The question is which pressure gives AlGaNi6 (P4/mmm) a volume per atom of 10.852 Å³, to within 0.010 Å³. I answered it with PBEsol calculations in GPAW 26.7.0. Runs are only available at 0, 1.5, 3 and 4.5 GPa.

I started at 0 GPa and got 11.000 Å³.

So far the result is too high. Because pressure lowers the volume per atom, the setting moves to 3 GPa, which gives 10.847 Å³. This is within the tolerance, and the search is done.